## Dependence of the mean nearest-neighbour distance of Au (fcc) on pressure

The question was at which pressure the mean nearest-neighbour distance of Au (fcc) comes to 2.9210 Å, within 0.0020 Å. We answered it with EAM calculations in LAMMPS 22 Jul 2025. Only the settings 0, 2.5, 5 and 7.5 GPa can be computed.

At 0 GPa, the first calculation gave 2.9366 Å. So far the result is too high. It is known that pressure usually brings the atoms closer together. The search therefore moves to 2.5 GPa. There the value is 2.9206 Å. This lies within the tolerance of the target value. No further runs are needed.